## Finding the pressure that sets the density of Ca3TiAs2C (P-6m2)

This search looks for the pressure at which Ca3TiAs2C (P-6m2) has a density of 3.490 g/cm³, within 0.010 g/cm³. Each run uses PBE in the unnamed plane-wave code. Runs are available only at 0, 1, 2 and 4 GPa.

Starting at 0 GPa, the calculation gives 3.367 g/cm³.

The last result was too low. The next setting was chosen on the side indicated by a known effect. That effect is that pressure raises the density. With 2 GPa, the value is 3.487 g/cm³. The search finished after two runs. The last result is within the tolerance.